At which biaxial strain in the (001) plane does the mean nearest-neighbour distance of Cd2TeSe (P-4m2) come to 2.719 Å, within 0.001 Å? We answer this with calculations using PBE in GPAW 26.7.0. The setup permits runs at -4.5, -3, -1.5 and 0 %. No intermediate or further settings enter the calculation.

We begin with a run at 0 %. It gives 2.738 Å. The current value is too high. Since stretching a crystal usually moves its atoms apart, the search moves to -3 %, which gives 2.719 Å. This lies within the tolerance, and the search ends after two runs.